Locating the strain along [001] under uniaxial stress that yields the required volume per atom in TiIrSi2 (P2_1/m)

The aim is to find the strain along [001] under uniaxial stress at which the volume per atom of TiIrSi2 (P2_1/m) reaches 13.99 Å³, to within 0.01 Å³. This is determined from calculations with PBEsol in VASP 6.6.1. The settings open to calculation are limited to 0, +0.75, +1.5 and +2.25 %.

Starting at +1.5 %, the result is 14.02 Å³. At this stage the result is too high. It is known that stretching a crystal usually gives it more volume, so the search moved to 0 %, which gave 13.95 Å³. A straight line through the last two runs reaches the target at about +0.86 %. The nearest available setting is +0.75 %, which gives 13.98 Å³. This lies within the tolerance, so the search ends here.

The runs discussed, in the order in which they were done:

```json
[
  {"strain (%)": 1.5, "volume per atom (Å³)": 14.02},
  {"strain (%)": 0, "volume per atom (Å³)": 13.95},
  {"strain (%)": 0.75, "volume per atom (Å³)": 13.98}
]
```